### Tuning the mean nearest-neighbour distance of HfNb2N3 (P-3m1) by pressure

Aim: the pressure that brings the mean nearest-neighbour distance of HfNb2N3 (P-3m1) to 2.195 Å, within 0.001 Å. Method: PBEsol in Quantum ESPRESSO 7.5. The set of settings I can compute is fixed to 0, 2.5, 5 and 7.5 GPa, and no other setting can be checked.

At 0 GPa, the first calculation yields 2.205 Å. The last run left the value too high. Given that pressure usually brings the atoms closer together, the next setting should be 5 GPa. With it I get 2.194 Å. This is within the tolerance, so I stop here.